## Screening crystals that contain tin for a given minimum direct gap

Which of 14 crystals that contain tin has a minimum direct gap of 0.80 eV, within 0.10 eV? We calculate the minimum direct gap one candidate at a time with r2SCAN in the unnamed code. Known values of the mean nearest-neighbour distance, from earlier calculations, are as follows:

```
candidate           mean nearest-neighbour distance (Å)
Sr4GeSnO8 (C2/m)                                 2.0900
MoSiSn (P3_212)                                  2.7272
SnO2 (P3_121)                                    1.9454
SnSe2 (Fd-3m)                                    2.7215
SnPb3Te4 (Cmmm)                                  3.2306
Ba3TiSn2O9 (P-3m1)                               2.1903
ZnSnO3 (C2/m)                                    1.9587
SnPb3Te2Se2 (Pm)                                 2.9973
Hf3SnO8 (Amm2)                                   2.0380
BaZr2SnO6 (Pmm2)                                 2.1539
GeSnO4 (C2/m)                                    1.7793
Sn3PbO8 (Cmmm)                                   2.0706
Zr3SnO8 (Pm-3m)                                  2.1980
SiSn3O8 (C2/m)                                   1.8974
```

The choice is guided by earlier results for crystals that contain tin: where the mean nearest-neighbour distance is larger, the minimum direct gap is mostly smaller.

The first result, for ZnSnO3, is 1.55 eV. This is too high, so the next candidate has a larger mean nearest-neighbour distance: Zr3SnO8, with 2.1980 Å. It gives 1.04 eV. To bring the value down, the next candidate has a larger mean nearest-neighbour distance. This is SnSe2 at 2.7215 Å, giving 0.80 eV. The result is close enough to 0.80 eV, and this crystal completes the search.